We want the strain along [001] under uniaxial stress at which TiAl3 (I4/mmm) has a mean nearest-neighbour distance of 2.661 Å, to within 0.001 Å, and we find it with LDA calculations in CP2K 2026.2. The choice is limited to the settings that can actually be calculated, namely -0.8, 0, +0.8 and +1.6 %.

The search opens at -0.8 %, with a result of 2.667 Å. The opening run sat at one end of the range of settings, and its value was too high. With only one direction left to explore, we move to +0.8 %, which produces 2.661 Å. This is close enough to the target of 2.661 Å, and the search stops.